For Mg3As2P4 (P-43m), the aim is a lattice parameter a of 5.86 Å within 0.01 Å, reached by varying the share of Mg replaced by Zn. The runs use r2SCAN in VASP. Runs can be carried out at 0, 33.3, 66.7 and 100 %, and at no other setting.

At 66.7 %, the initial run gives 5.74 Å. The result lies below the target. Since one run alone does not indicate the direction, a second run follows at 0 %, giving 5.86 Å. With the result inside the tolerance, the search is complete after two runs.